The question is at which pressure the minimum direct gap of CsHgF3 (cubic perovskite) reaches 3.040 eV, to within 0.040 eV. Calculations with SIESTA at the WC level are used to answer it. The crystal structures had previously been relaxed with r2SCAN. Calculations are, however, available only at 0, 2.5, 5 and 10 GPa, so the answer must be drawn from these settings alone.

The calculation at 0 GPa returns 2.839 eV. 5 GPa is taken next, because the first run, made at the outermost setting, returned a value that was too low and so left only one direction open. The value at 5 GPa is 3.239 eV. A linear estimate from the last two points places the target near 2.5 GPa, so the next run is at 2.5 GPa, the closest setting available. It gives 3.052 eV. The result lies within the tolerance, so no further runs are needed.